The task is to find the biaxial strain in the (0001) plane that gives ZnBe5Cd3Hg3S12 (P31m) a mean nearest-neighbour distance of 2.2765 Å. The result may differ from the target by 0.0009 Å. Each run uses MACE-MPA-0 in MACE 0.3.16. The available settings are limited to -4.5, -3, -1.5 and 0 %.

The first setting tried is 0 %. The calculation gives 2.2834 Å. The last value was too high. It is known that stretching a crystal usually moves its atoms apart. We therefore try -1.5 %. With this setting the result is 2.2769 Å. This is within the tolerance of the target. The search stops here.